Finding the pressure that gives Pt (fcc) a chosen lattice parameter a

We want the lattice parameter a of Pt (fcc) at 3.88 Å, within 0.01 Å. Calculations with EAM in LAMMPS 22 Jul 2025 tell us which pressure achieves this. We restrict the search to 0, 5, 10 and 15 GPa, since these are the only settings at which a run is possible.

The first run, at 5 GPa, gives 3.90 Å. The value so far is too high. Since pressure usually shortens the lattice parameters, we move to 10 GPa, which gives 3.88 Å. With this value inside the tolerance, the search is complete after two runs.